Calculations with PW91 in FLEUR are run on one candidate at a time to find which of 10 crystals of two elements has a degree of spin polarisation near the Fermi level of 24 %, within 2 %. Structural relaxation was done in a separate, earlier step with LDA, and the values here were computed on the resulting structures. Each candidate's mean atomic mass was already known, and these values are collected below.

| candidate | structure | mean atomic mass (u) |
|---|---|---|
| CoRh | Cmmm | 81 |
| CoRh | CsCl type | 81 |
| NiPt2 | fluorite | 150 |
| FePt | P4/mmm | 125 |
| FeNi4 | Immm | 58 |
| Fe2Pd3 | R-3m | 86 |
| Co2W | CdI2 type | 101 |
| VO2 | fluorite | 28 |
| MnGa | P4/mmm | 62 |
| CoRh | R-3m | 81 |

The choice of candidates followed a trend seen in earlier results for crystals of two elements, where a higher mean atomic mass mostly comes with a lower degree of spin polarisation near the Fermi level.

1. The first candidate is CoRh (CsCl type), which gives 41 %.
2. Being above the target, this calls for a higher mean atomic mass. The next candidate is therefore Co2W, whose mean atomic mass of 101 u leads to 40 %.
3. To bring the value down, the search turns to FePt, which has a higher mean atomic mass of 125 u. Its result is 29 %.
4. According to a linear estimate based on the last two results, a mean atomic mass of about 136 u should meet the target. Of the remaining candidates, NiPt2 lies closest at 150 u, and the calculation returns 25 %.

With this the search ended, since this crystal meets the target of 24 %, after four runs in total.